## A crystal of required band gap, sought among crystals that contain barium

This entry seeks a crystal with a band gap of 1.095 eV, within 0.200 eV, among 11 crystals that contain barium. Each candidate is calculated in turn with HSE06@PBE, using GPAW. The geometries were taken from an earlier relaxation with r2SCAN.

The following table gives the known mean atomic mass of every candidate.

```json
[
  {"candidate": "Ba2TaAlO6", "structure": "P4/mmm", "mean atomic mass (u)": 57.9},
  {"candidate": "Ba2NbAlO6", "structure": "P4/mmm", "mean atomic mass (u)": 49.1},
  {"candidate": "Ba2ZrSnO6", "structure": "Fm-3m", "mean atomic mass (u)": 58.1},
  {"candidate": "Ba3MgNb2O9", "structure": "P-3m1", "mean atomic mass (u)": 51.1},
  {"candidate": "BaSrZrSnO6", "structure": "F-43m", "mean atomic mass (u)": 53.1},
  {"candidate": "Ba2LaRuO6", "structure": "R-3", "mean atomic mass (u)": 61.1},
  {"candidate": "Ba4Te3S", "structure": "Pm-3m", "mean atomic mass (u)": 120.5},
  {"candidate": "BaSrZrHfO6", "structure": "P2/m", "mean atomic mass (u)": 59.1},
  {"candidate": "Ba2CdN2", "structure": "I4/mmm", "mean atomic mass (u)": 83.0},
  {"candidate": "Ba3P4", "structure": "Fdd2", "mean atomic mass (u)": 76.6},
  {"candidate": "Ba3AsPO8", "structure": "R3m", "mean atomic mass (u)": 49.7}
]
```

Within crystals that contain barium, earlier work shows that a smaller band gap is mostly found together with a higher mean atomic mass, and candidates are chosen accordingly.

The search begins with Ba2NbAlO6, which gives 2.382 eV.

The result exceeds the target. The next candidate is therefore Ba2LaRuO6, whose mean atomic mass is higher at 61.1 u, and it yields 2.175 eV.

With the result above the target, Ba3P4 follows, having a mean atomic mass of 76.6 u, which is higher. Its result is 1.073 eV.

The target is met by Ba3P4, at 1.073 eV, after three runs.